# Which biaxial strain in the (0001) plane gives GaP (R-3m) the band gap we want

For GaP (R-3m), I look for the biaxial strain in the (0001) plane at which the band gap comes to 1.517 eV, within 0.020 eV, using HSE06@PBE in GPAW 26.7.0. Before these calculations, PBEsol serves to relax the crystal structures. Keep in mind that the setup allows -1.5, -0.75, 0, +0.75 and +1.5 % and nothing else.

My first run is at 0 %. It gives 1.433 eV. Too low so far, and one point does not show which way to move. A second run at +1.5 % gives 1.579 eV. Drawing a straight line through the last two results, I expect the target near +0.86 %. I run the nearest available setting, +0.75 %, and get 1.511 eV. This lies within the tolerance, so I stop the search.